At what share of Ge replaced by C does the density of Ge5Sn3 (P-43m) reach 6.107 g/cm³, within 0.100 g/cm³? Calculations with PBEsol in VASP are used to answer this. Calculations are available only at 0, 20, 60, 80 and 100 %.

The first run, at 0 %, gives 5.510 g/cm³. The first run sat at the limit of the available settings and fell short of the target. The next run, with 60 %, gives 6.371 g/cm³. With the target bracketed by the runs at 0 % and 60 %, the next setting is 20 %, which gives 5.803 g/cm³. The results for 20 % and 60 %, two neighbouring settings, lie on either side of 6.107 g/cm³ and both miss the tolerance. The best available setting is 60 %, giving 6.371 g/cm³. By linear interpolation, the target corresponds to approximately 41 %.